This section looks for one among 12 crystals of three elements with a bulk modulus of 161.6 GPa, within 9.0 GPa. Candidates are calculated one at a time with PET-OMat-S in UPET 0.3.1.

The following table collects known values. It lists the volume per atom of each candidate, as found in earlier calculations.

| candidate | volume per atom (Å³) |
|---|---|
| Hg5SeS4 (I-4m2) | 27.726 |
| Ta3NbC4 (C2/m) | 11.278 |
| ZnNiSn8 (C222) | 24.725 |
| ReMoO6 (P6/mmm) | 15.098 |
| ZnSnTe2 (R-3m) | 28.044 |
| Fe4Te7S (R3) | 19.787 |
| Ti2NbN3 (P-3m1) | 10.078 |
| Ti3NbSi4 (Pmm2) | 15.292 |
| ZnSiSb2 (R3m) | 28.698 |
| YMnS3 (cubic perovskite) | 19.361 |
| HgAsSe2 (R-3m) | 23.853 |
| CoRuB2 (I-4m2) | 8.901 |

For crystals of three elements, a larger volume per atom mostly goes with a lower bulk modulus. The search uses this as a guide.

The first candidate is YMnS3. Its bulk modulus comes out as 59.4 GPa. The result is too low. The next candidate is Ta3NbC4, with a smaller volume per atom of 11.278 Å³. It gives 309.1 GPa. On a straight line through the last two points, the target lies at a volume per atom of about 16.053 Å³. Ti3NbSi4, with 15.292 Å³, is nearest among those left. Its result is 140.9 GPa. A straight line through the last two results puts the target at a volume per atom of about 14.798 Å³. Of the candidates left, ReMoO6 comes nearest, at 15.098 Å³. It gives 166.3 GPa. So this crystal meets the target of 161.6 GPa. The search stops.